Effective hole mass of crystals of three elements: search for a target value

Which of 9 crystals of three elements has an effective hole mass of 0.31 mₑ within 0.04 mₑ? Candidates are calculated one after the other with PBEsol in Quantum ESPRESSO. Values of band gap for each candidate, from earlier calculations, are listed below.

| candidate | structure | band gap (eV) |
|---|---|---|
| Si3GeO8 | P2 | 4.28 |
| AlGa2Sb3 | Imm2 | 0.45 |
| B8P3N5 | Cm | 0.99 |
| AlGa5As6 | P31m | 0.57 |
| Tl3Br2Cl | P-6m2 | 1.70 |
| Be4SeS3 | P-43m | 2.43 |
| Zr3GeO8 | P-4m2 | 1.09 |
| GaAuS2 | R-3m | 0.55 |
| Si2GeN4 | Pm | 3.64 |

For crystals of three elements, earlier results indicate that a larger band gap mostly goes with a larger effective hole mass. The next candidate is chosen on this basis.

The search starts with Si2GeN4, which gives 1.16 mₑ.

Above target. Next is B8P3N5, with a smaller band gap (0.99 eV). Result: 0.32 mₑ.

Result: B8P3N5, with 0.32 mₑ. The target of 0.31 mₑ is met after two runs.